## Finding the share of Na replaced by Rb that gives NaF (rock salt) a chosen volume per atom

At which share of Na replaced by Rb does the volume per atom of NaF (rock salt) come to 16.62 Å³, within 0.50 Å³? This is answered with AM05 in SIESTA. The available runs are limited to 0, 25, 50, 75 and 100 %.

The search starts at 100 %. This gives 22.32 Å³. Too high a result at the end of the range leaves only one direction open. The first run gave such a result. The next run therefore uses 50 %. It yields 18.73 Å³. By a linear estimate from the last two runs, the target lies at about 21 %. The next run is at 25 %, the closest setting. It gives 16.31 Å³. That is within the tolerance, so no further run is needed.